# Finding the strain along [001] under uniaxial stress that gives Zn3Se2S (I-4m2) a desired volume per atom

Using VASP with PBEsol, we looked for the strain along [001] under uniaxial stress at which Zn3Se2S (I-4m2) attains a volume per atom of 21.200 Å³, accepting results within 0.008 Å³. Runs are available at -3, -2, -1 and 0 % and at no other settings.

The first run, at 0 %, gives 21.306 Å³. The value so far is too high. Since stretching a crystal usually gives it more volume, the next run moved to −1 %, which gave 21.254 Å³. From a straight line through the last pair of results, the target should be reached near −2.0 %. The nearest setting available to us is −2 %, and it yields 21.200 Å³. This is within the tolerance of the target value, so the search ends here after three runs.